Which of 9 crystals of space group Pm-3m has an effective electron mass of 0.189 mₑ, within 0.010 mₑ? The effective electron mass is calculated with PBE in Quantum ESPRESSO for one candidate at a time. For each candidate the band gap is already known from earlier work of this kind and appears in the table that follows.

| candidate | band gap (eV) |
|---|---|
| Rb4Br3Cl | 4.319 |
| Na4HCl3 | 4.067 |
| K3BrO | 0.899 |
| Ba3MgS4 | 0.657 |
| K3TlCl4 | 3.452 |
| Mg3CdS4 | 0.471 |
| Li8Se3O | 2.428 |
| Li4H3Cl | 4.053 |
| CsNa3F4 | 3.687 |

Among crystals of space group Pm-3m, a larger band gap has mostly gone together with a larger effective electron mass in earlier results, and the choice of candidates follows this trend.

The search starts with K3BrO, which gives 0.357 mₑ. Too high a result calls for a smaller band gap. The choice falls on Mg3CdS4, whose band gap is 0.471 eV, and it gives 0.194 mₑ. The value matches 0.189 mₑ within the tolerance, so this is the crystal sought.